Calculations with LDA in CP2K 2026.2 are used to find the strain along [11-20] under uniaxial stress at which BN (P-6m2) has a transverse strain of −0.365 %, to within 0.030 %. Calculations are available for -3, -1.5, +1.5 and +3 % only.

The first calculation, at −3 %, results in 0.296 %.

It is known that a crystal that is stretched in one direction usually shrinks across it. As the current value is too high, −1.5 % is run next and gives 0.166 %.

From the last two runs, a straight line suggests about +4.6 %. The closest setting available is +3 %, which yields −0.362 %.

The target is thus met within the tolerance after three runs.